The effective hole mass of crystals of space group P3m1 and the search for a given value

Using PBE+D3 in GPAW 26.7.0, I calculated the effective hole mass for one candidate at a time, to find which of 13 crystals of space group P3m1 reaches 0.350 mₑ within 0.020 mₑ.

The following table gives the minimum direct gap of the candidates, taken from earlier calculations.

| candidate | minimum direct gap (eV) |
|---|---|
| ZnPbTe2 | 0.983 |
| Al2InSb3 | 0.622 |
| GaAlP2 | 1.715 |
| GaAlN2 | 2.693 |
| Al2InAs3 | 0.779 |
| SnSeS | 1.310 |
| Zn2CdHgS4 | 0.788 |
| Al3SbAs2 | 0.706 |
| InAlN2 | 0.927 |
| Ga4Te3S | 0.555 |
| AlGaTe2 | 0.913 |
| MgZnPI | 0.823 |
| In4Se3S | 0.361 |

To choose the next candidate, I relied on earlier results for crystals of space group P3m1: those with a larger minimum direct gap mostly show a larger effective hole mass.

1. The search began with MgZnPI, which gave 0.523 mₑ.
2. This value is too high. A smaller minimum direct gap was called for, so I chose In4Se3S, at 0.361 eV, which gave 0.141 mₑ.
3. On a straight line through the two latest results, the target corresponds to a minimum direct gap of about 0.614 eV. Among the remaining crystals, Al2InSb3 is closest at 0.622 eV. It gave 0.113 mₑ.
4. The result for Al2InSb3 moved away from the target, against the rule of thumb, so the minimum direct gap is evidently not all that counts. I continued the search nonetheless. As the value was too low, I moved to Zn2CdHgS4, whose minimum direct gap of 0.788 eV is larger. It gave 0.355 mₑ.

That result identifies the crystal I was looking for, and no further candidates were examined.